The question here is at which biaxial strain in the (010) plane the density of Ba3B2As4 (P2_12_12_1) reaches 4.545 g/cm³, within 0.010 g/cm³. I answered it with PBEsol calculations in the unnamed code. The set of possible settings is -2, -1, 0, +1 and +2 %, and no others can be run.

I started at -2 %. This gives 4.600 g/cm³.

So far the result is too high. Since stretching a crystal usually lowers its density, the next setting should be -1 %. The run with -1 % gives 4.540 g/cm³.

The result matches 4.545 g/cm³ within the tolerance. So the search stops after two runs.